At which pressure the density of BaTiO3 (cubic perovskite) reaches 6.023 g/cm³, within 0.008 g/cm³, is determined below by a series of PBE calculations in GPAW. The available runs are restricted to the settings 0, 1.5, 3 and 4.5 GPa.

The search starts at 0 GPa, where the result is 5.919 g/cm³.

As the current value is too low and pressure raises the density, the search moves to 3 GPa. The result there is 6.024 g/cm³. With this result the target of 6.023 g/cm³ is met within the tolerance, and the search ends.